**Finding the biaxial strain in the (001) plane that gives Ni2Cu5 (C2/m) a chosen volume per atom**

Using EAM in LAMMPS, we look for the biaxial strain in the (001) plane at which Ni2Cu5 (C2/m) has a volume per atom of 11.700 Å³, give or take 0.020 Å³. Only the settings -3, -2, -1 and 0 % can be used for runs.

At -3 %, the first calculation gives 11.394 Å³.
The current value is too low. Since stretching a crystal usually gives it more volume, the next setting has to lie on the side that corrects this, which is -2 %. It gives 11.489 Å³.
The linear estimate from the last two runs is about +0.2 %, so the next run is at 0 %, the nearest available setting. It gives 11.694 Å³.
This meets the target within the tolerance, and the search is complete after three runs.